### Screening crystals that contain lithium for a target Fermi velocity

Suppose a Fermi velocity of 12.0 ×10⁵ m/s is required, within 0.3 ×10⁵ m/s. Which of 8 crystals that contain lithium provides it? We calculate candidates one at a time, using Quantum ESPRESSO with PBEsol.

For every candidate, the mean atomic mass is known in advance:

| candidate | structure | mean atomic mass (u) |
|---|---|---|
| LiAlCuAu | F-43m | 74 |
| Li3Pt | Fm-3m | 54 |
| LiAu2 | CdI2 type | 134 |
| LiNiSeS | P3m1 | 44 |
| LiPd2Pb | Heusler | 107 |
| Li2MgTl | Heusler | 61 |
| LiAs | NiAs type | 41 |
| LiNi2Sn | Heusler | 61 |

Among crystals that contain lithium, earlier results show that the Fermi velocity is mostly higher where the mean atomic mass is higher. This rule guides the search.

A first calculation on LiNiSeS returns 3.7 ×10⁵ m/s. To bring the value up, the next candidate has a higher mean atomic mass: LiAu2 (134 u). It returns 12.0 ×10⁵ m/s. Since this crystal meets the target, the search is complete after two runs.